**Screening crystals that contain tellurium for a chosen minimum direct gap**

The question in this part is which of 9 crystals that contain tellurium has a minimum direct gap of 4.7 eV, within 0.1 eV, where the minimum direct gap is calculated for one candidate at a time with GLLB-SC in GPAW. Before these calculations, the structures of the crystals had been relaxed with a different method, PBEsol.

The mean atomic mass of every candidate is already known and is listed in the table below.

```json
[
  {"candidate": "CdPb3Te3Se", "structure": "Amm2", "mean atomic mass (u)": 149.5},
  {"candidate": "Hg2TeSe", "structure": "P2", "mean atomic mass (u)": 151.9},
  {"candidate": "BiSbTe3", "structure": "C2", "mean atomic mass (u)": 142.7},
  {"candidate": "MgTe", "structure": "P6_422", "mean atomic mass (u)": 76.0},
  {"candidate": "CdTe", "structure": "zinc blende", "mean atomic mass (u)": 120.0},
  {"candidate": "Ge2Bi2Te5", "structure": "Cm", "mean atomic mass (u)": 133.5},
  {"candidate": "MgZnTe2", "structure": "P6_3mc", "mean atomic mass (u)": 86.2},
  {"candidate": "TeO2", "structure": "P4_32_12", "mean atomic mass (u)": 53.2},
  {"candidate": "Mg2TeSe", "structure": "P-4m2", "mean atomic mass (u)": 63.8}
]
```

Among crystals that contain tellurium, previous results suggest that when the mean atomic mass is higher, the minimum direct gap is mostly smaller, so this relation was used to select candidates.

The first calculation was done for BiSbTe3, and the result is 0.6 eV. This is too low, so the next candidate should have a lower mean atomic mass: TeO2, with a mean atomic mass of 53.2 u, which gives 4.8 eV. This value is sufficiently close to the target, so this crystal is the one the search was aiming for.